Among 12 crystals of space group R-3m, we look for a maximum zone-centre phonon frequency without LO shift of 1623.4 cm⁻¹, allowing 30.0 cm⁻¹. Candidates are calculated one after another with LDA in SIESTA.

The table below lists the bulk modulus for every candidate, taken from earlier calculations.

```
candidate,bulk modulus (GPa)
C,162
CsCd4P3,57
LiAgH2,73
InAgO2,136
HgSnS2,77
Bi2S3,48
SrPbSe2,54
Bi2Te2S,42
In2S3,47
Bi2Te2Se,43
MgPbSe2,63
CaPbSe2,58
```

Among crystals of space group R-3m, a higher bulk modulus has mostly gone with a higher maximum zone-centre phonon frequency without LO shift in earlier results. We use this to pick candidates.

1. We start with CsCd4P3, which gives 292.0 cm⁻¹.
2. The result is below the target. Next is InAgO2, with a higher bulk modulus of 136 GPa, giving 625.6 cm⁻¹.
3. Since the value falls short, we try C, whose bulk modulus is higher at 162 GPa. It gives 1640.1 cm⁻¹.

This is the crystal we were after, which completes the search.